## Tuning the electron affinity of HfTeSe (P-3m1) by varying the number of layers

Using r2SCAN+D3(BJ) in VASP 6.6.1, we searched for the number of layers at which the electron affinity of HfTeSe (P-3m1) came to 4.798 eV, within 0.005 eV. We were able to run the calculations at 1, 2, 3 and 5 layers and at no other settings.

A first run was made at 5 layers. It gave 4.811 eV. The value from the first run was too high, and that run had been made at one end of the range of settings. This left only settings on one side, and of these 2 layers was run next, giving 4.766 eV.

The target lay between the results at 2 layers and 5 layers, so the next run was at 3 layers, between the two. It gave 4.796 eV. This met the target of 4.798 eV within the tolerance, so the search was complete.